## Finding the biaxial strain in the (001) plane that gives SiO2 (C2/c) a chosen density

We want to find the biaxial strain in the (001) plane at which SiO2 (C2/c) has a density of 3.08 g/cm³, give or take 0.01 g/cm³. To get there we run non-SCC DFTB calculations in DFTB+ 25.1. Keep in mind that runs are possible only at -4.5, -3, -1.5 and 0 %, and at no other setting.

The first run is at -4.5 %, and it gives 3.22 g/cm³. The result is too high. It helps to recall that stretching a crystal usually lowers its density. Following that, we try -1.5 %, which gives 3.08 g/cm³. This is close enough to 3.08 g/cm³, and we can stop after two runs.